Which pressure brings the volume per atom of Ti3SiC2 (P6_3/mmc) to 10.33 Å³, give or take 0.20 Å³? The answer comes from PBEsol calculations in the unnamed plane-wave code. At present, the runs are limited to -2, -1, 0, 0.3, 0.7, 1.5, 3, 5, 7, 10, 15, 30, 50, 75 and 100 GPa.

The first run, at 1.5 GPa, gives 11.65 Å³. It is known that pressure lowers the volume per atom. With the current value too high, the next setting is 7 GPa, and it gives 11.36 Å³. The last two runs, joined by a straight line, point to about 26.53 GPa. The nearest setting available is 30 GPa, and it gives 10.43 Å³. Since this lies within the tolerance of the target, no further runs are needed.